At which pressure does the change in volume per atom of AlH3 (R-3c) reach −10.5 %, within 0.7 %? We answer this with PET-OMAD-S calculations in UPET 0.3.1. Runs are only possible at the following settings: 5, 10, 15 and 20 GPa.

A first calculation at 15 GPa yields −21.5 %.

Since the result is too low and the direction is not yet known, a second run at 5 GPa is needed. It yields −10.6 %. With the result inside the tolerance around the target of −10.5 %, the search is complete.